## Finding the strain along [001] under uniaxial stress that gives AlRu (CsCl type) a target Drude plasma energy

We look for the strain along [001] under uniaxial stress that brings the Drude plasma energy of AlRu (CsCl type) to 7.910 eV, with a tolerance of 0.006 eV. Each run uses PBEsol in GPAW 26.7.0. You can run the calculation only at -3.6, -2.4, -1.2 and 0 %.

The search begins at 0 %, which gives 7.819 eV.

Since the first run sits at an end of the available range and falls short of the target, the search continues on the one side that is left. The next run uses -2.4 % and gives 7.910 eV. With this result the search is complete.